The aim is to find the biaxial strain in its plane at which the ionisation energy of InS (single layer) reaches 6.18 eV, within 0.01 eV. Calculations with PBE+D3 in SIESTA 5.4.2 answer this. Only the settings 0, +0.8, +1.6 and +2.4 % were available for the runs.

Run one is at +0.8 %, with a result of 6.23 eV. The target is lower than this. A second point at 0 % is taken to find the direction. It returns 6.28 eV.

The last two runs suggest, on a straight line, a setting of about +1.60 %. The closest available choice is +1.6 %, which gives 6.18 eV. The result is within the tolerance. No further runs are needed.